Tuning the density of NbBiTe4 (P2_1/m) by pressure

We seek the pressure for which the density of NbBiTe4 (P2_1/m) equals 7.579 g/cm³ within 0.030 g/cm³. The calculations are done with rev-vdW-DF2 using CP2K 2026.2. Only the settings 0, 1, 2 and 3 GPa were available for the runs.

At 0 GPa, the calculation yields 7.168 g/cm³. The result so far is too low. It is known that pressure raises the density. The next run therefore uses 2 GPa. It gives 7.575 g/cm³. This value meets the target of 7.579 g/cm³ within the tolerance. The search is complete.